# Search over pressure for a chosen mean nearest-neighbour distance of Sr2TiO4 (I4/mmm)

The question is which pressure brings the mean nearest-neighbour distance of Sr2TiO4 (I4/mmm) to 2.056 Å, within 0.002 Å. Each run uses PBEsol in Quantum ESPRESSO 7.5. Only the settings 0, 2, 4 and 8 GPa are available for runs.

Run one: 2 GPa, with 2.083 Å. The current value is too high. As pressure usually brings the atoms closer together, the search steps to 4 GPa and obtains 2.074 Å. On a straight line through the last two points, the target lies at about 8.0 GPa. A run at the nearest setting, 8 GPa, gives 2.057 Å. That meets the target of 2.056 Å within tolerance. The search stops here, after three runs.